At which strain along [111] under uniaxial stress does the band gap of BAs (zinc blende) come to 0.984 eV, within 0.008 eV? Calculations with PBEsol in VASP answer this. Runs are available only at the following settings: 0, +1.5, +3 and +4.5 %.

The first calculation is done at 0 % and comes out at 1.077 eV. Since the first value, taken at one end of the available settings, was too high, the remaining candidates all lie on a single side. Next comes +1.5 %, and it gives 1.034 eV.

A linear estimate based on the last two runs suggests +3.2 %. Since +3 % is the nearest setting available, that is where the next run goes. It gives 0.981 eV. The result lies within the tolerance, and the search is finished.